Target mean nearest-neighbour distance within a set of crystals of space group P2

Which of 9 crystals of space group P2 has a mean nearest-neighbour distance of 2.447 Å, within 0.010 Å? We calculate the mean nearest-neighbour distance for one candidate at a time, with PBE+D3(BJ) in VASP 6.6.1.

Each candidate's mean atomic mass is known beforehand:

| candidate | mean atomic mass (u) |
|---|---|
| YTaBr8 | 90.9 |
| ZrHfCl8 | 55.3 |
| ScTaCl8 | 51.0 |
| ZrHfF8 | 42.2 |
| LaTaCl8 | 60.3 |
| HfVCl8 | 51.3 |
| ZrTiCl8 | 42.3 |
| ZrHfI4Cl4 | 91.9 |
| YTaCl8 | 55.3 |

Earlier results for crystals of space group P2 show that those with a higher mean atomic mass mostly have a larger mean nearest-neighbour distance. This guides the choice. The first candidate is ZrTiCl8, with a mean nearest-neighbour distance of 2.326 Å. Below target. The next candidate, ZrHfCl8, has a higher mean atomic mass of 55.3 u and gives 2.386 Å. The value falls short, so we choose a higher mean atomic mass. LaTaCl8, with 60.3 u, gives 2.427 Å. The result is below the target, so the next candidate has a higher mean atomic mass. YTaBr8, at 90.9 u, gives 2.552 Å. The search has ended without a match. The results so far and the search rule put the wanted mean atomic mass between 60.3 u and 90.9 u, but no untried candidate falls in that range. The closest result came from LaTaCl8, with 2.427 Å.